Among 11 crystals that contain cadmium, one with a mean nearest-neighbour distance within 0.0100 Å of 2.7311 Å is sought. Calculations with r2SCAN in the unnamed plane-wave code are run for one candidate at a time.

For each candidate, the table gives the mean atomic mass, which is known beforehand.

```
candidate	structure	mean atomic mass (u)
Cd6TeSe5	P3m1	99.74
ZnCd3Te4	P-43m	114.13
Cd3P2	Ia-3	79.84
CaZn5CdNi5	P3m1	64.40
ZnCd4Te3Se2	R3m	105.58
MnCd3Te4	Pmm2	112.82
Zn4Cd8Te4SeS7	P1	82.27
CdPbTeSe	P3m1	131.55
ZnCd2S3	Imm2	64.40
CdHgTeSe	R3m	129.89
ZnCd5S6	P3m1	68.32
```

Among crystals that contain cadmium, a higher mean atomic mass has mostly gone with a larger mean nearest-neighbour distance in earlier results, and the search uses this as a guide. For ZnCd5S6, the first candidate, the result is 2.4895 Å. Too low. The search turns to ZnCd3Te4, whose mean atomic mass of 114.13 u is higher, and finds 2.7325 Å. That makes it the crystal sought, and the search stops after two runs.